### Finding a target formation energy among crystals that contain zirconium

Among 12 crystals that contain zirconium, we want one whose formation energy is -2.998 eV/atom, within 0.100 eV/atom. The formation energy is calculated for each candidate in turn, with PBEsol in GPAW. We already have the mean atomic mass for all candidates, as shown in the table.

```
candidate                  mean atomic mass (u)
ZrTi2SnO8 (P-4m2)                         36.14
Zr2InNi2 (P4/mbm)                         82.93
ZrHfS4 (P-4m2)                            66.33
ZrHfO4 (C2/m)                             55.62
ZrPb (Pnma)                              149.21
SrZrO3 (cubic perovskite)                 45.37
ZrTa7Si8 (Amm2)                           98.91
Zr6TeSe5 (P-62m)                          89.15
ZrGa2Fe2 (I4/mmm)                         68.47
Ba2Zr3HfSn2O12 (Cm)                       57.81
Zr2NbSiO8 (I-4)                           35.95
Sr2ZrHfO6 (Amm2)                          54.09
```

For crystals that contain zirconium, earlier results point to a trend: the mean atomic mass and the formation energy mostly rise together. So a higher mean atomic mass suggests a higher formation energy, and we pick accordingly.

The first candidate is ZrTi2SnO8, and its formation energy comes out at -2.758 eV/atom.

That is too high, so we move to a crystal with a lower mean atomic mass: Zr2NbSiO8, at 35.95 u. It gives -3.065 eV/atom.

This crystal fits the requirement, which wraps up the search after two runs.